Adjusting the formation energy of Zr3GeO8 (I-42m) by varying the share of Zr replaced by Sn

We look for the share of Zr replaced by Sn that brings the formation energy of Zr3GeO8 (I-42m) to -2.121 eV/atom within 0.070 eV/atom, calculating with MACE-MPA-0 in MACE 0.3.16. Calculations are available only at the following settings: 0, 33.3, 66.7 and 100 %.

The first run, at 33.3 %, gives -2.610 eV/atom. Since the result is too low and the direction of change is not yet known, a second setting, 100 %, is tested. It gives -1.684 eV/atom. Assuming a straight-line dependence through the last two runs, the target would be met at about 69 %. At 66.7 %, the nearest available setting, the result is -2.144 eV/atom. That is within the tolerance, and no further run is needed.